## Which of the crystals that contain aluminium has the wanted Fermi velocity?

The task is to find which of 11 crystals that contain aluminium has a Fermi velocity of 1.60 ×10⁵ m/s, within 0.30 ×10⁵ m/s. The Fermi velocity is calculated one candidate at a time with PBE in GPAW 26.7.0. We already have the volume per atom of each candidate from previous calculations. They are:

| candidate | structure | volume per atom (Å³) |
|---|---|---|
| Al2Pb | I4/mmm | 22.540 |
| Al2In | I4/mmm | 20.061 |
| MgAl3 | Cmmm | 17.863 |
| AlCuO2 | P4mm | 10.988 |
| LiAl2Rh | Heusler | 13.840 |
| AlNi | Pmmn | 12.625 |
| Ti2AlGa | P4/mmm | 16.022 |
| TiAlCoAg | P4mm | 14.677 |
| NbAlCoCu | P4mm | 13.515 |
| TiAlCoPt | P4mm | 14.052 |
| NbAlCuAg | P4mm | 15.604 |

Earlier results for crystals that contain aluminium show that those with a larger volume per atom mostly have a higher Fermi velocity. That gives a sensible way to choose which candidate to try.

I started with LiAl2Rh, which gives 8.04 ×10⁵ m/s.

The result is above the target. I therefore moved to a crystal with a smaller volume per atom, namely AlCuO2 (10.988 Å³), which gives 1.68 ×10⁵ m/s.

That is close enough to 1.60 ×10⁵ m/s, so the search stops with this crystal.